Among 11 crystals of space group P2/m, a crystal with a Fermi velocity of 4.4 ×10⁵ m/s (tolerance 0.2 ×10⁵ m/s) was sought. Each candidate was calculated in turn with PBEsol in SIESTA.

The mean nearest-neighbour distance of each candidate was already known from earlier calculations and is listed below.

| candidate | mean nearest-neighbour distance (Å) |
|---|---|
| HfCrMo2 | 2.654 |
| Ta3Mo | 2.772 |
| AlWMo2 | 2.662 |
| TaW3 | 2.749 |
| RuW3 | 2.682 |
| FeCo2Pt | 2.558 |
| NbW3 | 2.747 |
| TiTaRe2 | 2.672 |
| FeCo2Pd | 2.549 |
| WMo3 | 2.718 |
| NbMo3 | 2.733 |

The candidates were ordered using a trend found in earlier results for crystals of space group P2/m: those with a larger mean nearest-neighbour distance mostly had a higher Fermi velocity. Run one was done for FeCo2Pt and gave 3.0 ×10⁵ m/s. With the result too low, the search moved to a larger mean nearest-neighbour distance: HfCrMo2 (2.654 Å), which gave 4.4 ×10⁵ m/s. The result met the target of 4.4 ×10⁵ m/s within the tolerance, so this was the crystal being sought.